**The mean nearest-neighbour distance of FeNiPt2 (P4/mmm) as a function of shear strain between [100] and [001]**

The question here: at what shear strain between [100] and [001] does the mean nearest-neighbour distance of FeNiPt2 (P4/mmm) reach 2.6409 Å, within 0.0010 Å? We answer it with optB86b-vdW calculations in VASP 6.6.1. In this set of calculations, runs are possible at 0, +0.75, +1.5 and +2.25 % and nowhere in between.

The first run, at +2.25 %, gives 2.6205 Å. We started at the edge of the range and landed too low. From here the search can only go one way, so we try +0.75 %. This gives 2.6403 Å. That meets the target, so we stop after two runs.